The task is to find the pressure at which CuS (P4_2/mmc) has a volume per atom of 16.274 Å³, to within 0.200 Å³. The calculations use PBE in Quantum ESPRESSO. Only the following settings are available for runs: 0, 5, 10 and 20 GPa.

The first run, at 0 GPa, gives 18.300 Å³. At this stage the value is too high. Physics helps with the next step: pressure lowers the volume per atom. We therefore choose 5 GPa, which gives 17.199 Å³.

A straight line through the last two runs reaches the target at about 9.2 GPa. The nearest available setting is 10 GPa, which gives 16.375 Å³. This result is close enough to the target of 16.274 Å³, and we stop here after three runs.